Runs with PET-OMat-S+D3(BJ) in UPET search for the biaxial strain in the (110) plane that brings the volume per atom of Cs2HfCl6 (Fm-3m) to 31.38 Å³, within 0.09 Å³. Runs are possible only at -1.5, 0, +1.5 and +3 %.

At +3 %, the first result is 32.71 Å³. Because stretching a crystal usually gives it more volume, a value that is too high calls for a move toward +1.5 %. There the result is 32.01 Å³. The last two results, joined by a straight line, point to about +0.2 %. At 0 %, the closest setting, the value is 31.40 Å³. That is within the tolerance of the target, so the search ends.